Calculations with LDA in GPAW are carried out on 11 crystals that contain indium, one at a time, to find one with a band gap of 0.20 eV, within 0.04 eV. The crystal structures used in these calculations had previously been relaxed with PBEsol. The following table lists the candidates and their known mean atomic mass.

| candidate | mean atomic mass (u) |
|---|---|
| InBi (wurtzite) | 162 |
| Sc2InN3 (P-3m1) | 41 |
| InAs (wurtzite) | 95 |
| YScInN3 (Imm2) | 48 |
| Al2In2As3P (Fmm2) | 67 |
| Ga2In3As5 (Imm2) | 86 |
| Y2InN3 (Pmmm) | 56 |
| In2Ge2O7 (C2/m) | 44 |
| In6AsP5 (P3m1) | 77 |
| In3Te3N (P-62m) | 106 |
| AlIn2Sb2P (Imm2) | 89 |

Previous calculations on crystals that contain indium show a tendency for the band gap to be smaller when the mean atomic mass is higher. This tendency informs the choice of the next candidate.

In3Te3N is taken as the first candidate. The calculated band gap is 0.00 eV. Being below the target, this result points to a crystal with a lower mean atomic mass. InAs, whose mean atomic mass is 95 u, gives 0.00 eV. Since the result falls short of the target, the next candidate should have a lower mean atomic mass. Ga2In3As5, at 86 u, is selected and yields 0.00 eV. As the result is too low, a candidate with a lower mean atomic mass is taken next. For In6AsP5 (77 u), the calculation gives 0.17 eV. This crystal is therefore the one sought, and the search ends after four runs.